This search covers 12 crystals that contain indium. The target is a Debye temperature of 223.23 K, within 4.00 K. PBEsol calculations in the unnamed code are run for one candidate at a time.

Each candidate's mean atomic mass is already known. The table below shows these values.

```
candidate      structure  mean atomic mass (u)
Al3In3SbAs4P          Cm                  73.2
In7Sb6As             R3m                 114.9
AlIn3SbAsP2         Pmm2                  78.8
In2SnTe            I-42d                 119.0
Al2InAsP2             Cm                  50.9
Al2InBiAs2          P3m1                  87.9
In3Ag3TeSe5           Cm                  99.2
ZrInAgTe3         P2_1/m                 116.1
In6Sb3AsP2          Pmm2                  99.3
CsInS2            I4/mcm                  78.0
InPt3         Cu3Au type                 175.0
Ga3In2Sb5          I-4m2                 104.8
```

Earlier results indicate a rule for crystals that contain indium. Those with a higher mean atomic mass mostly show a lower Debye temperature. The search relies on this rule.

We start with In7Sb6As. The calculation gives 198.02 K. The result falls short of the target. So we choose In6Sb3AsP2, whose mean atomic mass is lower at 99.3 u. Its result is 222.68 K. This matches the target of 223.23 K within the tolerance. It is the crystal that was sought.